Out of 9 crystals of space group P-4m2 that contain lead, the aim was to find one with a density of 5.991 g/cm³, allowing 0.080 g/cm³. Candidates were calculated one after another with PET-MAD-S 1.6 in UPET. The table below listed the candidates with their mean atomic mass, which was known before the search began.

| candidate | mean atomic mass (u) |
|---|---|
| Zn3Sn2PbAs6 | 90.86 |
| Ca2Sn3Pb3 | 132.24 |
| Zn3Sn2PbP6 | 68.88 |
| CdPbAs2 | 117.36 |
| SnPb3 | 185.08 |
| SiGe2Pb | 95.14 |
| ZnPbSe2 | 107.63 |
| Zr3In2Pb3N2 | 115.29 |
| HgPbS2 | 117.98 |

The choice was guided by earlier results for crystals of space group P-4m2 that contain lead: among them, a higher mean atomic mass mostly came with a higher density. Starting with Zn3Sn2PbP6, we found a density of 4.946 g/cm³. Since the value was below the target, the search moved to a higher mean atomic mass with ZnPbSe2, at 107.63 u, which gave 5.914 g/cm³. With the value inside the tolerance around the target of 5.991 g/cm³, this crystal was the answer, found after two runs.